Searching crystals of space group R3 for a target band gap

The search covers 9 crystals of space group R3. The goal is a band gap of 4.19 eV, within 0.20 eV. Each candidate is calculated in turn with PBEsol in VASP. The crystal structures used here were relaxed beforehand with PBE. For all candidates the mean atomic mass is known in advance.

```
candidate,mean atomic mass (u)
Lu2AlGaO6,54.3
ScGaBi2O6,62.9
Zn4SiGeSn2O12,39.6
Al3GaIn4Se12,77.9
Sc3GaO6,30.1
ScBBi2O6,57.0
Sn3PO4F3,46.2
ScAlBi2O6,58.6
Co3PtSi3Ge,66.1
```

The candidates are crystals of space group R3. In earlier results for such crystals, a higher mean atomic mass mostly went with a smaller band gap. This rule guides the search. The search starts with ScBBi2O6, whose band gap is 2.92 eV. This is below the target. A candidate with a lower mean atomic mass is needed, and Sn3PO4F3 (46.2 u) is chosen. It gives 3.79 eV. A linear estimate from the last two results gives a mean atomic mass of about 41.2 u. The nearest remaining candidate is Zn4SiGeSn2O12, with 39.6 u. Its result is 1.40 eV. This is a step away from the target, contrary to the rule of thumb. The mean atomic mass of Zn4SiGeSn2O12 did not predict it well. The search continues. Since the value is too low, I pick Sc3GaO6, whose mean atomic mass is lower at 30.1 u. Result: 4.19 eV. This is the crystal sought. The search took four runs.